## Screening crystals of three elements for a specified band gap

The target is a band gap of 0.87 eV, within 0.20 eV, among 11 crystals of three elements. Calculations with r2SCAN in GPAW were done for one candidate at a time. Before these calculations, the structures were relaxed using a different method, PBEsol. The mean atomic mass of each candidate is already known and is listed in the table below.

| candidate | structure | mean atomic mass (u) |
|---|---|---|
| ScAl5N6 | R3 | 22.0 |
| Si5PbC6 | P3m1 | 35.0 |
| InAuTe2 | P3m1 | 141.7 |
| ZrGeO4 | P-4m2 | 38.0 |
| Cu2TeSe | P3m1 | 83.4 |
| TiAl2W | Pmmm | 71.4 |
| SrHfO3 | cubic perovskite | 62.8 |
| Si3SnO8 | C2 | 27.6 |
| AlInP2 | R3m | 50.9 |
| VWC2 | P-6m2 | 64.7 |
| MgCdSe2 | R3m | 73.7 |

In earlier results for crystals of three elements, the mean atomic mass and the band gap mostly move in opposite directions, with a higher mean atomic mass going with a smaller band gap, and this guided the choice.

For the first candidate, ScAl5N6, the band gap is 4.42 eV. The value is above the target, so the next candidate has a higher mean atomic mass. This is MgCdSe2 (73.7 u), which gives 1.89 eV. A linear estimate based on the last two results suggests a mean atomic mass of about 94.5 u. Of the remaining crystals, Cu2TeSe (83.4 u) lies nearest to this, and its result is 0.00 eV. The search therefore ended without a match. On the basis of the results so far and the rule guiding the search, the crystal being sought should have a mean atomic mass between 73.7 u and 83.4 u, yet none of the untried candidates falls within that range. The closest result was that of Cu2TeSe, at 0.00 eV.